**Screening crystals that contain yttrium for a chosen maximum zone-centre phonon frequency without LO shift**

Out of 13 crystals that contain yttrium, which one has a maximum zone-centre phonon frequency without LO shift of 400 cm⁻¹ within 20 cm⁻¹? Candidates are calculated one at a time with WC in SIESTA 5.4.2 to answer this.

The table below lists the volume per atom for each candidate, taken from earlier calculations.

| candidate | structure | volume per atom (Å³) |
|---|---|---|
| YTaO4 | Cmmm | 13.1 |
| YAg | CsCl type | 22.8 |
| YScN2 | P4/mmm | 12.9 |
| YIn2N3 | P-3m1 | 13.3 |
| Y2ZnRh | P4/mmm | 20.5 |
| Ba2YTaO6 | C2/m | 14.9 |
| LuYO3 | I4/mcm | 13.6 |
| KYS2 | R-3m | 25.2 |
| Y4Se3 | R-3m | 25.1 |
| YInN2 | R3m | 16.9 |
| Y2AuO4 | I4/mmm | 13.4 |
| YAl2 | cubic Laves | 19.8 |
| YZn3C2 | P6/mmm | 12.7 |

In earlier results for crystals that contain yttrium, those with a larger volume per atom have mostly had a lower maximum zone-centre phonon frequency without LO shift, and this guides the choice here.

Starting with Y4Se3, the calculation gives 223 cm⁻¹. The result is too low, so a crystal whose volume per atom is smaller comes next. That is YAg (22.8 Å³), which gives 132 cm⁻¹. For YAg the value went the wrong way despite the rule of thumb, which shows that the volume per atom alone does not decide the outcome. Even so, the search goes on. Being too low, this calls for a candidate with a volume per atom that is smaller. YInN2, at 16.9 Å³, gives 554 cm⁻¹. The last two results, joined by a straight line, suggest a volume per atom of about 19.1 Å³. That makes YAl2 the next choice, with 19.8 Å³, and it returns 407 cm⁻¹. That matches the target of 400 cm⁻¹, and the search ends after four runs.